# Finding the biaxial strain in the (0001) plane at which CaGaSiH (P3m1) reaches a target shear modulus

At which biaxial strain in the (0001) plane does the shear modulus of CaGaSiH (P3m1) reach 48.8 GPa, within 0.5 GPa? This question is answered by calculations with PBEsol in Quantum ESPRESSO 7.5. Runs are available at -3, -1.5, 0, +1.5 and +3 % and at no other settings.

At 0 %, the calculation yields 45.2 GPa. Too low so far. To find out which way the value moves, we try -3 % and obtain 49.0 GPa.

This agrees with the target of 48.8 GPa within the tolerance, which concludes the search after two runs. If one interpolates between the runs, the value 48.8 GPa itself corresponds to a setting of about -2.84 %.